The question now is at which share of La replaced by Y the lattice parameter c of LaH2F (P6/mmm) reaches 4.46 Å, to within 0.02 Å. I answer it with r2SCAN calculations in the unnamed code. Runs are possible at 0, 33.3, 66.7 and 100 %, and at no other settings.

I begin at 33.3 %, which gives 4.55 Å.

The value is too high. With only one run I cannot yet tell in which direction to move, so I make a second run at 0 %, which gives 4.65 Å.

If the value changed linearly, the target would be reached at about 63 %. The closest available setting is 66.7 %. It gives 4.45 Å.

That is within the tolerance, so I stop here.